The task for GaIn3Sb4 (Cm) is to find the biaxial strain in the (001) plane that brings its density to 5.459 g/cm³, within 0.004 g/cm³, using MACE-MPA-0 calculations in MACE. Available settings for the runs: -1.5, -1, -0.5 and 0 %, and no others.

Run 1, at 0 %, comes out at 5.431 g/cm³. With the value too low and the fact that stretching a crystal usually lowers its density, −0.5 % is the next setting to run. It yields 5.458 g/cm³. Close enough to 5.459 g/cm³. Done after two runs.